We searched 9 crystals of space group Cm for an effective hole mass of 1.127 mₑ (tolerance 0.040 mₑ), calculating one candidate after another with PBE in GPAW 26.7.0.

Previous calculations provide the band gap for every candidate, listed below.

```
candidate	band gap (eV)
HfSi2GeO8	3.05
AlIn2AsP2	0.64
Li3PSe3S	2.00
MgZnSe2	1.75
MgZnH3F	1.85
Cd6Te3Se2S	0.30
LuTa2BiSe8	0.52
Pb6Se5S	1.17
Ge6SnTe6Se	0.45
```

Going by earlier results for crystals of space group Cm, candidates with a larger band gap should mostly have a larger effective hole mass, so the choice is made on that basis.

We began with HfSi2GeO8, which gives 4.120 mₑ. The value is too high, so the next candidate, Pb6Se5S, has a smaller band gap (1.17 eV). It yields 0.266 mₑ. The last two results, taken on a straight line, point to a band gap near 1.59 eV. Next is MgZnSe2, closest at 1.75 eV. It gives 0.380 mₑ. Too low. A larger band gap should help, so Li3PSe3S (2.00 eV) comes next, giving 1.114 mₑ. So this is the one, and the search is complete after four runs.